The question was which of these 10 crystals that contain germanium has a shear modulus of 62 GPa, give or take 4 GPa. I ran the candidates one by one with PET-MAD-S 1.6 in UPET.

These are the volumes per atom from earlier calculations, one per candidate.

| candidate | volume per atom (Å³) |
|---|---|
| TiCu4GeS6 (Cm) | 18.4 |
| Si2Ge7Sn (R3m) | 23.5 |
| Zr4GeAs7 (Pm) | 19.3 |
| SiGe4SnPb2 (Amm2) | 28.4 |
| GeSnPb2 (Pmm2) | 35.1 |
| Ge2Pb9C (P3m1) | 34.4 |
| SiGeSn2O8 (C2/m) | 10.3 |
| Pd8Si7Ge (Pm) | 14.9 |
| WSiGe (Cmmm) | 14.2 |
| Si3Ge4Sn3 (R3m) | 25.5 |

I chose by volume per atom. In earlier results for crystals that contain germanium, crystals with a larger volume per atom mostly have a lower shear modulus.

SiGeSn2O8 came first, with a result of 126 GPa. That is too high, so I picked a crystal with a larger volume per atom: Zr4GeAs7, at 19.3 Å³. It gave 63 GPa. This one fits, so I stopped here.